## Finding the strain along [1-100] under uniaxial stress that gives BN (P6_3/mmc) a chosen band gap

At which strain along [1-100] under uniaxial stress does the band gap of BN (P6_3/mmc) reach 3.404 eV, within 0.005 eV? This section answers the question with LDA calculations in Quantum ESPRESSO 7.5. Calculations are available at -1, 0, +1 and +2 % and at no other settings.

The search begins with a run at 0 %, which gives 3.376 eV. The result lies too low. One point alone does not show the trend, so we add a run at +1 %, which yields 3.335 eV.

The last two runs define a straight line, which crosses the target at about -0.7 %. At -1 %, the nearest available setting, the result is 3.402 eV. That is close enough to 3.404 eV, and no further runs are needed.

All runs described so far are summarised below, in the order in which they were performed.

| strain (%) | band gap (eV) |
|---|---|
| 0 | 3.376 |
| 1 | 3.335 |
| -1 | 3.402 |